I want the biaxial strain in the (001) plane at which the volume per atom of HfSnO4 (Cmmm) reaches 12.59 Å³, within 0.02 Å³. I calculate it with PET-OMat-S in UPET 0.3.1. The available settings are -1, -0.5, 0, +0.5 and +1 %, and nothing in between.

First run, at 0 %: 12.69 Å³. Current result: too high. Because stretching a crystal usually gives it more volume, the next setting is −1 %. It gives 12.51 Å³. A linear estimate gives about −0.56 %. I take −0.5 %, the nearest setting, and get 12.60 Å³. This result is within the tolerance, so no further runs are needed.